Among 12 films that contain fluorine, a crystal is sought whose electron affinity lies within 0.200 eV of 2.720 eV. The electron affinity is obtained candidate by candidate from PBE calculations in CP2K 2026.2. The geometries were not relaxed in the present calculations. They had been relaxed earlier with PBEsol.

Earlier calculations provide the band gap for every candidate, as set out in the following table.

| candidate | crystal structure | film | band gap (eV) |
|---|---|---|---|
| Si2Ge2F(010) | – | 13 Å, H-capped, F at the surface | 0.4 |
| Na4H3F(110) | P4/mmm | 4.7 Å | 3.5 |
| GaF3(10-10) | R-3c | 5.7 Å | 3.8 |
| LuF3(10-10) | P-3m1 | 6.7 Å | 6.8 |
| SrBrF(100) | P4/nmm | 10.5 Å | 4.3 |
| CsBiF6(11-20) | R-3 | 8.0 Å | 3.2 |
| BaLiTeF(100) | P4/nmm | 4.5 Å | 2.2 |
| MgCoF4(010) | Cmmm | 6.6 Å | 0.8 |
| CsRbNiF6(110) | F-43m | 9.2 Å | 1.6 |
| Si4F(111) | – | 13 Å, H-capped, F at the surface | 0.9 |
| Rb2NiF6(110) | Fm-3m | 11.9 Å | 1.6 |
| CsRbTiF6(11-20) | P3m1 | 6.0 Å | 5.0 |

The choice among the candidates draws on earlier results for films that contain fluorine, in which those with a larger band gap mostly have a smaller electron affinity. The search started from MgCoF4(010), for which the calculated electron affinity is 4.799 eV. The last result is too high, so a crystal with a larger band gap was taken next: BaLiTeF(100), with a band gap of 2.2 eV. It gave 2.604 eV. This identifies the crystal sought, and no further candidates need to be examined.